A target longitudinal speed of sound among crystals with the wurtzite structure

Among 10 crystals with the wurtzite structure, one with a longitudinal speed of sound within 0.1 km/s of 3.2 km/s is sought. Calculations with PET-OMAD-S in UPET 0.3.1 are run for one candidate at a time.

The table below lists the mean nearest-neighbour distance of each candidate, taken from earlier calculations.

```
candidate  mean nearest-neighbour distance (Å)
CdO                                       2.19
GaN                                       1.95
GaSb                                      2.64
SiGe                                      2.39
GaAs                                      2.45
GaP                                       2.35
GaBi                                      2.74
AlSb                                      2.66
CdTe                                      2.81
ZnO                                       1.97
```

For crystals with the wurtzite structure, earlier results suggest that the longitudinal speed of sound is mostly lower where the mean nearest-neighbour distance is larger. Candidates are chosen with this in mind.

1. The first candidate is CdO, and its longitudinal speed of sound comes out as 4.3 km/s.
2. Too high. The search turns to SiGe, whose mean nearest-neighbour distance of 2.39 Å is larger, and finds 6.0 km/s.
3. This does not fit the rule of thumb: the result for SiGe is further from the target, showing that mean nearest-neighbour distance alone does not settle it. The search continues. Since the value is above the target, a candidate with a larger mean nearest-neighbour distance is chosen: CdTe, at 2.81 Å. Its result is 3.2 km/s.

With this result, the search has found its crystal.